The target is a refractive index of 3.211 for CuSbSO (R3m), with a tolerance of 0.009, and the setting to be varied is the pressure. The calculations are done with PBE in VASP 6.6.1. The calculations are possible at the settings 0, 2, 4 and 8 GPa and at no others.

The first calculation, at 4 GPa, gives 3.314. With the value above the target and only one run available, it is not clear in which direction to proceed, so the setting is tried at 2 GPa as well. This gives 3.268. A straight line through the last two results reaches the target at about -0.5 GPa. The nearest available setting is 0 GPa, which gives 3.212. This is within the tolerance, and the search ends here after three runs.